Calculations with PBE in ABINIT were run one candidate at a time to find which of 12 crystals that contain carbon had a minimum direct gap of 2.90 eV, within 0.10 eV.

The volume per atom of each candidate was already known from earlier calculations and is listed below.

```
candidate          volume per atom (Å³)
Mg2C2S3O3 (C2)                     18.6
MgAl2C2 (P-3m1)                    11.6
Al5C3N (P6_3/mmc)                  11.3
CO2 (Fd-3m)                        10.6
SrC2 (C2/c)                        19.5
SiC (Imm2)                         11.4
SiC (P3m1)                         10.7
SiC7 (P3m1)                         6.9
CO2 (P4_12_12)                      7.8
Al2CO (P-6m2)                      10.7
SnCO4 (Cc)                         13.4
HfC (zinc blende)                  16.0
```

Earlier results for crystals that contain carbon showed that those with a larger volume per atom mostly had a smaller minimum direct gap, and this guided the choice of candidates.

We started with CO2 (P4_12_12), which gave 6.80 eV. That was too high, so a crystal with a larger volume per atom came next: HfC, whose volume per atom was 16.0 Å³. It gave 0.31 eV. Drawing a straight line through the last two results gave a volume per atom of about 12.7 Å³ for the target. We chose SnCO4, whose volume per atom of 13.4 Å³ was nearest among those left, and obtained 1.87 eV. A linear estimate from the last two results placed the target near a volume per atom of 11.7 Å³. The closest remaining candidate was MgAl2C2 (11.6 Å³), which gave 2.97 eV. With 2.97 eV, MgAl2C2 met the target, and the search ended after four runs.